# The maximum zone-centre phonon frequency without LO shift of crystals that contain nickel: a search for a given value

Calculations with PBE in VASP are performed on one candidate at a time to find which of 10 crystals that contain nickel has a maximum zone-centre phonon frequency without LO shift of 406 cm⁻¹, within 8 cm⁻¹. The table below lists the known mean atomic mass of each candidate.

| candidate | structure | mean atomic mass (u) |
|---|---|---|
| NiCuIr2 | I4/mmm | 127 |
| Ni2Pt | I4/mmm | 104 |
| CoNi3Si8 | Pmmm | 38 |
| Ni2AsPS2 | P2_1 | 48 |
| NiCu2Ag | F-43m | 73 |
| Al3NiRu | I4mm | 48 |
| Al3NiAg2 | P4/mmm | 59 |
| TaNi2 | I4/mmm | 99 |
| Hf2NiRu | P4/mmm | 129 |
| Al3Ni2 | P-3m1 | 40 |

For crystals that contain nickel, it is known from earlier results that the maximum zone-centre phonon frequency without LO shift is mostly lower where the mean atomic mass is higher. This relation served as a guide in the search.

The first candidate is Al3Ni2, for which a maximum zone-centre phonon frequency without LO shift of 367 cm⁻¹ is obtained.

The value is too low, and CoNi3Si8, having a lower mean atomic mass of 38 u, is therefore examined. It gives 411 cm⁻¹.

The target of 406 cm⁻¹ is reached within the tolerance, and the search was completed after two runs with this crystal.